## Cd4Pb4SeS7 (Cm): finding the strain along [001] under uniaxial stress that gives the wanted volume per atom

For Cd4Pb4SeS7 (Cm), which strain along [001] under uniaxial stress gives a volume per atom of 28.849 Å³? A result within 0.030 Å³ counts. We find out with PET-MAD-S 1.6 in UPET. Pick from -1.2, 0, +1.2 and +2.4 %. Those are the only settings we can run.

We start at 0 %. The result is 29.055 Å³.

With the value too high, we look to what we know: stretching a crystal usually gives it more volume. This points to -1.2 %, which gives 28.833 Å³.

That is within the tolerance, so the search stops here.